## Identifying crystals that contain lutetium with a target elastic constant C12

The aim is to identify, from 16 crystals that contain lutetium, a crystal whose elastic constant C12 equals 122.6 GPa with a tolerance of 5.0 GPa. Candidates are calculated one after another with MACE-MPA-0 in MACE. The formation energy of each candidate, known from earlier calculations, is listed below.

\begin{tabular}{lr}
\hline
candidate & formation energy (eV/atom) \\
\hline
LuMg2 (cubic Laves) & -0.03 \\
LuAuSn (half-Heusler) & -0.82 \\
LiLu4AlS8 (F-43m) & -1.81 \\
Lu2MgHfO6 (R3) & -3.58 \\
LuTiN2 (P4/mmm) & -1.73 \\
La2LuInO6 (R3) & -3.13 \\
Lu3MgO (Pm-3m) & -1.25 \\
LuScAl2O6 (P3m1) & -3.28 \\
LuYS3 (R32) & -2.07 \\
LuYSc2O6 (R3) & -3.69 \\
LuTiTeO6 (P312) & -2.55 \\
LaLuO3 (P6\_3/mmc) & -3.70 \\
LuSc2AlO6 (P-6m2) & -3.44 \\
GdLuIn2 (Heusler) & -0.45 \\
LuScTa2O8 (I-4) & -3.36 \\
Lu2MgIn (Heusler) & -0.27 \\
\hline
\end{tabular}

The choice of candidates is guided by the observation, from earlier results for crystals that contain lutetium, that a higher formation energy tends to coincide with a lower elastic constant C12.

The first candidate, Lu2MgIn, gives an elastic constant C12 of 47.8 GPa. With the value too low, a lower formation energy is sought, and LuTiTeO6 (-2.55 eV/atom) is selected. It returns 119.7 GPa. As this matches the target within the tolerance, the crystal sought has been found and the search terminates.